Be (hcp): setting the Drude plasma energy by biaxial strain in the (10-10) plane

This brief seeks the biaxial strain in the (10-10) plane that brings the Drude plasma energy of Be (hcp) to 5.689 eV within 0.020 eV, using r2SCAN in the unnamed plane-wave code. No settings other than -1.5, -0.75, 0, +0.75 and +1.5 % are available for calculation.

The first run, at 0 %, gives 5.903 eV.

This lies above the target, and one point gives no direction. A second run at +1.5 % returns 5.685 eV. This is within the tolerance, so the search ends.